The question: which of 9 crystals that contain oxygen has an effective hole mass of 1.998 mₑ, within 0.030 mₑ? The effective hole mass is calculated with WC in FLEUR, for one candidate at a time. The structures were relaxed beforehand with LDA.

We start from known values. Earlier calculations give the band gap listed here for each candidate.

| candidate | structure | band gap (eV) |
|---|---|---|
| AlGaIn2O6 | P-6m2 | 2.021 |
| ZrTiO4 | I-4m2 | 2.290 |
| ScGaIn2O6 | R3 | 2.567 |
| LuNbO4 | P-4m2 | 1.266 |
| CsKO | half-Heusler | 1.943 |
| ZrGeO4 | Pmmn | 1.337 |
| SiCO4 | Cmmm | 2.246 |
| Zn6SnO8 | Fm-3m | 1.207 |
| MgSnO3 | R-3 | 2.903 |

We use a rule from earlier results for crystals that contain oxygen. A larger band gap usually comes with a larger effective hole mass. This guides the choice. The first candidate is Zn6SnO8. Its effective hole mass comes out at 0.820 mₑ. The result is below the target. We move to ScGaIn2O6, with a larger band gap of 2.567 eV. Its result is 2.005 mₑ. The search ends here. This crystal is the one.